Task: find the biaxial strain in the (111) plane at which the mean nearest-neighbour distance of MgO (rock salt) reaches 2.0663 Å, within 0.0020 Å. Calculations use SevenNet-0+D3(BJ) in SevenNet 0.13.0. Only -3.6, -2.4, -1.2 and 0 % are available as settings for the runs.

A first run at 0 % gives a value of 2.1012 Å. The result so far is too high, and stretching a crystal usually moves its atoms apart. On that basis the search continues with -1.2 %, which returns 2.0889 Å. A straight line through the two latest points meets the target near -3.4 %, so -3.6 % is chosen. Result: 2.0652 Å. The search ends here, since the result is close enough to the target. Total: three runs.